Finding the pressure that gives CdPbTeSe (R3m) a chosen mean nearest-neighbour distance

The question is which pressure brings the mean nearest-neighbour distance of CdPbTeSe (R3m) to 2.84 Å, within 0.01 Å. Calculations with PBEsol in VASP answer it. The available settings are 0, 2, 4 and 8 GPa. No others can be run.

The first run, at 4 GPa, gives 2.89 Å. So far the result is too high. Since pressure usually brings the atoms closer together, the next setting is 8 GPa. It gave 2.84 Å. This matches the target within the tolerance. The search ends here.